Our aim is to find the pressure at which ZrHf5N6 (P-6m2) has a density of 13.3 g/cm³, within 0.1 g/cm³. To this end we carry out a series of SevenNet-0 calculations in SevenNet. We should keep in mind that runs are possible only at 0, 4, 8 and 16 GPa.

We begin at 0 GPa, where the calculation yields 12.5 g/cm³. To correct a value that is too low, we use the fact that pressure raises the density. It points to 8 GPa as the next setting, for which we find 12.9 g/cm³.

By a linear estimate from the last two runs, the target should lie at about 16.0 GPa. The run at 16 GPa, the nearest setting available, gives 13.2 g/cm³. The run at 16 GPa gives 13.2 g/cm³, which meets the target, so we stop here after three runs.